Goal: a band gap of 4.16 eV for C (diamond), within 0.01 eV, by tuning the biaxial strain in the (001) plane. Calculations: PBE+D3(BJ) in SIESTA. I can only run the calculations at -2.25, -1.5, -0.75 and 0 %.

Run 1 at 0 %: 4.26 eV.

My starting point was already at the end of the range, and the result there was too high. That leaves only one direction to go, so the next run was -0.75 %, which gave 4.16 eV. Good enough: the result is within tolerance, and I made two runs in total.